# A crystal with a chosen longitudinal speed of sound among crystals of the NiAs type

Which of these 9 crystals of the NiAs type comes to a longitudinal speed of sound of 6.21 km/s, within 0.10 km/s? Each is calculated in turn with PBEsol using VASP.

The table lists the volume per atom of every candidate, taken from earlier calculations.

| candidate | volume per atom (Å³) |
|---|---|
| CoTe | 16.711 |
| ScTe | 24.610 |
| AlRu | 13.753 |
| ScSe | 19.930 |
| ScS | 17.410 |
| LiBr | 19.740 |
| TiO | 9.351 |
| HfC | 12.913 |
| CoBi | 18.041 |

For crystals of the NiAs type, previous calculations show a trend: as the volume per atom rises, the longitudinal speed of sound mostly falls. A larger volume per atom therefore suggests a lower longitudinal speed of sound.

1. First comes TiO, whose longitudinal speed of sound is 9.27 km/s.
2. Since the value exceeds the target, CoTe follows, with a larger volume per atom of 16.711 Å³. It yields 4.81 km/s.
3. A straight line through the last two results puts the target at a volume per atom of about 14.401 Å³. Of the remaining candidates, AlRu comes nearest, with 13.753 Å³, and it gives 6.22 km/s.

This crystal is therefore the one sought, and the search ends after three runs.